## Which of the barium-doped crystals comes closest to a target change in volume per atom

Which of these 9 barium-doped crystals has a change in volume per atom of -0.5 %, give or take 0.1 %? One candidate at a time, PBE calculations in VASP 6.6.1 answer that. Earlier calculations give the distance to the site's neighbours of every candidate, listed below.

\begin{tabular}{lrrr}
\hline
candidate & crystal structure & defect & mean distance to neighbours (Å) \\
\hline
NaH & I4/mmm & Ba-doped, +1\% biaxial strain in the (001) plane, cell of 32 atoms & 2.63 \\
NaFeO2 & C2/m & Ba-doped, cell of 32 atoms & 2.54 \\
Sr2TiRuO6 & P4/mmm & Ba-doped, cell of 40 atoms & 2.84 \\
La2AlGaO6 & R-3 & Ba-doped, cell of 30 atoms & 2.66 \\
ZrFe2PbO6 & R3 & Ba-doped, cell of 40 atoms & 2.68 \\
Rb4Au7Sn2 & R-3m & Ba-doped, cell of 26 atoms & 3.91 \\
La4Y2O9 & P3m1 & Ba-doped, cell of 45 atoms & 2.55 \\
LaIrSi3 & I4mm & Ba-doped, cell of 25 atoms & 3.32 \\
K2CaC2O6 & R-3m & Ba-doped, cell of 44 atoms & 2.95 \\
\hline
\end{tabular}

Among barium-doped crystals, a larger distance to the site's neighbours mostly goes with a smaller change in volume per atom, at least in earlier results. That is a useful guide here.

The first candidate is Ba-doped ZrFe2PbO6, and its change in volume per atom comes out as 0.8 %. Too high. Moving to a larger distance to the site's neighbours, the next candidate is Ba-doped K2CaC2O6 at 2.95 Å, giving 1.3 %. That moved away from the target for Ba-doped K2CaC2O6, so the rule based on distance to the site's neighbours clearly has limits. To bring the value down, Ba-doped LaIrSi3 is next, as its distance to the site's neighbours is larger (3.32 Å). The result is 1.3 %. With the last result too high, Ba-doped Rb4Au7Sn2 follows (distance to the site's neighbours 3.91 Å, which is larger), and it gives -0.5 %. Close enough: this is the crystal that was wanted.